# Controlling the effective hole mass of Hf3SiO8 (C2/m) with the biaxial strain in the (010) plane

We want to find the biaxial strain in the (010) plane at which the effective hole mass of Hf3SiO8 (C2/m) reaches 2.38 mₑ, within 0.01 mₑ. To answer this, we run PBE calculations in VASP. Calculations can be run only at the settings -1, 0, +1 and +2 %.

We start with 0 % and obtain 2.41 mₑ. That lies above the target. To see which direction helps, we add a run at +2 %, and obtain 2.62 mₑ. The last step went the wrong way, so we try -1 %, on the other side. This gives 2.38 mₑ. Since this falls within the tolerance, the search ends after three runs.